A target effective electron mass among crystals of space group R3m that contain nitrogen

The question is which of 10 crystals of space group R3m that contain nitrogen has an effective electron mass of 0.52 mₑ to within 0.02 mₑ. The effective electron mass is obtained candidate by candidate from GLLB-SC calculations in GPAW. The calculations use crystal structures that had already been relaxed with another method, PBEsol.

We begin from the minimum direct gaps obtained in earlier calculations, shown for each candidate in the table that follows.

\begin{tabular}{lr}
\hline
candidate & minimum direct gap (eV) \\
\hline
NaCNO & 8.36 \\
KCNO & 9.01 \\
Ge2SiN4 & 3.73 \\
BaSrIN & 3.48 \\
HfSiGe4N8 & 3.14 \\
AgCNO & 3.74 \\
LiCNO & 8.19 \\
Hf2SiN4 & 1.18 \\
BaSrNF & 3.77 \\
SiGe4SnN8 & 3.21 \\
\hline
\end{tabular}

For crystals of space group R3m that contain nitrogen, earlier results indicate that the minimum direct gap and the effective electron mass mostly rise together, with a larger minimum direct gap going with a larger effective electron mass. We let this guide the search.

The first candidate is AgCNO, whose effective electron mass comes out at 0.70 mₑ.

The value is too high. A smaller minimum direct gap should help, so we take Hf2SiN4, whose minimum direct gap is 1.18 eV, and obtain 0.28 mₑ.

On a straight line through the last two points, the target corresponds to a minimum direct gap of about 2.64 eV. We therefore take HfSiGe4N8, whose minimum direct gap of 3.14 eV is the closest left, and obtain 0.22 mₑ.

With HfSiGe4N8, the value moved away from the target instead of towards it, which shows that the minimum direct gap is not the only factor. We continue the search. Since the result is below the target, we turn to a crystal with a larger minimum direct gap, namely BaSrIN (3.48 eV). It gives 0.53 mₑ.

The search is thus finished after four runs, since this crystal is the one we set out to find.